At what thickness of a film with (010) faces does the mean nearest-neighbour distance of NbMo (Cmmm) come to 2.7283 Å, give or take 0.0030 Å? This search answers the question with PBEsol calculations run in GPAW 26.7.0. Runs are available at 4.5, 9.1, 13.6 and 18.2 Å and at no other settings.

At 13.6 Å, the starting point, the calculation yields 2.7208 Å. The result is lower than wanted. Which way to move is not yet known from one run, so the next calculation is at 4.5 Å. It gives 2.6425 Å.

Because the last step moved the result away from the target, we go the other way, to 18.2 Å. The result is 2.7273 Å. This is within the tolerance, so the search is complete.

The table below lists every run described above, in the order in which it was made.

| thickness (Å) | mean nearest-neighbour distance (Å) |
|---|---|
| 13.6 | 2.7208 |
| 4.5 | 2.6425 |
| 18.2 | 2.7273 |